The question considered here is which of 12 crystals that contain iron has a volume per atom of 12.1 Å³, within 0.3 Å³. The volume per atom is calculated for one candidate at a time with PET-OMat-S in UPET. The following table gives the mean atomic mass of every candidate, which is available beforehand:

| candidate | structure | mean atomic mass (u) |
|---|---|---|
| Mn2FeCuSb2 | R3m | 78.8 |
| SrLuFe2O5 | P4/mmm | 50.5 |
| Fe2SbAsS2 | P2_1 | 62.1 |
| HfFe2 | P6_3/mmc | 96.7 |
| Fe2Pt2SnSb | R3m | 123.7 |
| MnFeCo4Ni2 | P3m1 | 58.0 |
| Mn2FeNi3 | Pmmm | 57.0 |
| Fe6SiGe2Sn3 | P3m1 | 72.0 |
| SrFe2PbO6 | P4/mmm | 50.3 |
| FeAuTe2 | P-3m1 | 127.0 |
| Fe3RuN | C2 | 56.5 |
| Mn4Fe5Pt | P4/mmm | 69.4 |

Among crystals that contain iron, a higher mean atomic mass has generally gone together with a larger volume per atom in earlier results, and the search makes use of this. The first candidate is Fe2SbAsS2, for which the volume per atom comes out as 15.6 Å³. As the result exceeds the target, the next candidate should have a lower mean atomic mass. SrFe2PbO6, with 50.3 u, gives 12.0 Å³. This crystal is the one sought, and the search concludes after two runs.